A crystal with the wanted density among crystals with the half-Heusler structure

Goal: among 14 crystals with the half-Heusler structure, find one with a density of 3.349 g/cm³ (tolerance 0.400 g/cm³). Each candidate is calculated separately in the unnamed plane-wave code at the r2SCAN level.

The mean atomic mass, already known, is listed for each candidate:

| candidate | mean atomic mass (u) |
|---|---|
| MnNiSb | 78.46 |
| LiGaAu | 91.21 |
| LiInSn | 80.16 |
| LaPtBi | 180.99 |
| YPtSb | 135.25 |
| CoPtSi | 94.03 |
| VRuSi | 60.03 |
| LuPtBi | 193.01 |
| RbNaSe | 62.48 |
| MnPtSn | 122.91 |
| MgZnSi | 39.26 |
| PtRhSi | 108.69 |
| CsNaSe | 78.29 |
| TiPtGe | 105.19 |

Earlier results for crystals with the half-Heusler structure show that those with a higher mean atomic mass mostly have a higher density. This guides the choice.

First candidate: PtRhSi, with a density of 12.200 g/cm³. Since the value is too high, a crystal with a lower mean atomic mass is chosen next. This is MgZnSi, with 39.26 u, and it gives 3.513 g/cm³. This crystal fits the target, and the search ends after two runs.